The goal is a density of 6.607 g/cm³ for SrBi2O6 (P-31m), within 0.030 g/cm³. We look for the biaxial strain in the (10-10) plane that gives it. The runs use PET-MAD-S 1.6 in UPET. The catch is that runs exist for 0, +1.5, +3 and +4.5 % and for nothing in between.

First try: 0 %. That gives 6.933 g/cm³. The value came out too high. What we know is that stretching a crystal usually lowers its density. So +3 % is the sensible next step. It gives 6.679 g/cm³. The last two runs define a straight line. That line reaches the target around +3.9 %. So we go to +4.5 %, which gives 6.554 g/cm³. Look at +3 % and +4.5 %, which sit next to each other. The target 6.607 g/cm³ falls between their results. But neither one is close enough. Of the two, +4.5 % comes closest, at 6.554 g/cm³. Drawing a line between them, we would hit the target near +3.9 %.